Question: at which biaxial strain in the (001) plane does the volume per atom of CsF (rock salt) reach 26.21 Å³, within 0.08 Å³? Calculations with PBEsol in VASP are used to find out. The available settings are -3, -2, -1 and 0 %, and no others can be run.

Starting at 0 %, the calculation gives 26.42 Å³. Stretching a crystal usually gives it more volume. With the value too high, that points to -2 % as the next setting. Result: 25.67 Å³. Straight-line estimate: -0.6 %. The run at -1 %, nearest to it, yields 26.04 Å³. Neither -1 % nor 0 % comes within the tolerance, though 26.21 Å³ lies between their results and no setting lies between them. Nearest: -1 %, with 26.04 Å³. Drawing a straight line between the results gives about -0.6 %.